# Finding the volume per atom that gives As (bcc) a chosen pressure

At which volume per atom does the pressure of As (bcc) reach -3 GPa, within 1 GPa? This section answers the question with revPBE calculations in the unnamed plane-wave code. The set of allowed settings is limited to 16.997, 17.77, 18.542, 19.315, 20.088 and 21.633 Å³.

At 21.633 Å³, the first run gives a value of -7 GPa. We know that a smaller volume means a higher pressure. With the current value too low, this points to 19.315 Å³ as the next setting, which gives 0 GPa.

A straight line through the last two runs reaches the target at about 20.31 Å³. The nearest available setting is 20.088 Å³, which gives -3 GPa. This is within the tolerance, so the search ends after three runs.

All runs described so far are summarised below, in the order in which they were performed.

| volume per atom (Å³) | pressure (GPa) |
|---|---|
| 21.633 | -7 |
| 19.315 | 0 |
| 20.088 | -3 |